**Tuning the strain normal to the plane of Ba2TiTaO6 (P4/mmm) by biaxial strain in the (100) plane**

Calculations with MACE-MPA-0 in MACE were used to determine the biaxial strain in the (100) plane for which Ba2TiTaO6 (P4/mmm) reaches a strain normal to the plane of 0.875 %, within 0.200 %. The available runs are restricted to -2.4, -1.2, +1.2 and +2.4 %, and intermediate settings were not computed.

Starting at +1.2 %, we obtain -0.740 %. It is known that a crystal that is stretched in a plane usually gets thinner across it. As the value so far is too low, the search turned to -1.2 %, where the result was 0.811 %. With this the target of 0.875 % is met within the tolerance, and the search is complete.